The question addressed here is at which biaxial strain in the (0001) plane the maximum zone-centre phonon frequency without LO shift of Si (P6_3/mmc) comes to 400.10 cm⁻¹ within 0.60 cm⁻¹. Calculations with SevenNet-0 in SevenNet provide the answer. Runs can be carried out at 0, +1.2, +2.4 and +3.6 %, and at no other setting.

The opening run is made at 0 % and gives 412.63 cm⁻¹.

The value from the first run, made at the end of the available range, is too high. The search accordingly moves to the settings that remain on one side, beginning with +1.2 %, which gives 406.46 cm⁻¹.

A linear estimate from the last two results places the target near +2.4 %. The closest setting available, +2.4 %, yields 402.71 cm⁻¹.

By a linear estimate through the last two points, the target lies at about +3.2 %. The next run therefore uses +3.6 % and gives 400.52 cm⁻¹.

The target of 400.10 cm⁻¹ is thereby met within the tolerance, and the search ends after four runs.

The table below collects the runs described above in chronological order.

| strain (%) | max. phonon at Γ, no LO shift (cm⁻¹) |
|---|---|
| 0 | 412.63 |
| 1.2 | 406.46 |
| 2.4 | 402.71 |
| 3.6 | 400.52 |